The following question is considered: at which strain along [100] under uniaxial stress is a density of 4.498 g/cm³ obtained for TiVSi4 (P2/c), within 0.004 g/cm³? It is answered by calculations with LDA in GPAW 26.7.0. The settings open to calculation are restricted to -2, -1, 0, +1 and +2 %.

The first run, at +1 %, gives 4.517 g/cm³.

The value obtained so far is too high. Since stretching a crystal usually lowers its density, the next run is made at +2 %, which gives 4.496 g/cm³.

With this result the target of 4.498 g/cm³ is reached within the tolerance, and the search is ended.

Interpolation between the runs places the exact value of 4.498 g/cm³ at about +1.90 %.